### Going through crystals of space group R3m for one with the wanted effective hole mass

Which of these 10 crystals of space group R3m has an effective hole mass of 0.68 mₑ, give or take 0.02 mₑ? We work through them one by one with PBE runs in VASP. Earlier calculations give the band gap for all candidates, collected in this table.

```
candidate   band gap (eV)
Ga5As4P             0.367
Zn7Te5Se2           0.529
MgZn3HgTe5          0.374
Mg5Se2S3            2.675
BaCaSO              2.217
ScB4N5              1.308
TaAu3Se3S           0.371
LiAlSe2             0.732
CrAgSeS             0.533
MgZn6Se7            1.234
```

Earlier results for crystals of space group R3m show that those with a larger band gap mostly have a larger effective hole mass, which helps pick the next candidate.

1. Run 1 is Mg5Se2S3, and the effective hole mass comes out as 0.76 mₑ.
2. The last result is above the target, so the search moves to a smaller band gap. BaCaSO, with 2.217 eV, gives 0.70 mₑ.

This one fits 0.68 mₑ within the tolerance, so the search ends here after two runs.